At what pressure does H3CF (P2_1/c) reach a volume per atom of 8.95 Å³, within 0.10 Å³? To find out, I run calculations with HSE06+D3 in VASP. The setup allows runs at 0, 0.5, 1 and 1.5 GPa, with no settings in between or beyond these.

I start at 0 GPa, which gives 9.12 Å³. The value so far is too high. Since pressure lowers the volume per atom, the next run moves to 1 GPa, which gives 8.31 Å³. Between 0 GPa and 1 GPa the value passes the target, so 0.5 GPa is next. It gives 8.64 Å³. The target of 8.95 Å³ sits between the results for 0 GPa and 0.5 GPa, two neighbouring settings, and neither result is close enough. So the search stops here without a match. The closest run is 0 GPa, which gives 9.12 Å³. A straight line between the two results would cross the target at about 0.18 GPa.

The runs described so far are listed below in the order in which they were done.

\begin{tabular}{lr}
\hline
pressure (GPa) & volume per atom (Å³) \\
\hline
0 & 9.12 \\
1 & 8.31 \\
0.5 & 8.64 \\
\hline
\end{tabular}